The task is to find a strain along [110] under uniaxial stress for NbMo (CsCl type). At that strain along [110] under uniaxial stress, the Fermi velocity should be 8.49 ×10⁵ m/s, within 0.01 ×10⁵ m/s. Calculations with PBEsol in VASP answer this. The settings at which a calculation may be performed are restricted to -3, -2, -1 and 0 %.

A first calculation at 0 % gives 8.70 ×10⁵ m/s.
The first run used a setting at one end of the range. Its result was too high. Only settings on one side remain. The next run uses -1 %. It gives 8.67 ×10⁵ m/s.
The result came closer to the target. The next run moves further, to -2 %. It yields 8.60 ×10⁵ m/s.
Draw a straight line through the last two results. It meets the target near -3.6 %. The closest setting is -3 %, which gives 8.49 ×10⁵ m/s.
This result is within the tolerance. In total the search used four runs.

The table shows each run in turn. The first row is the first run made.

```
strain (%)  mean Fermi velocity (×10⁵ m/s)
0                                     8.70
-1                                    8.67
-2                                    8.60
-3                                    8.49
```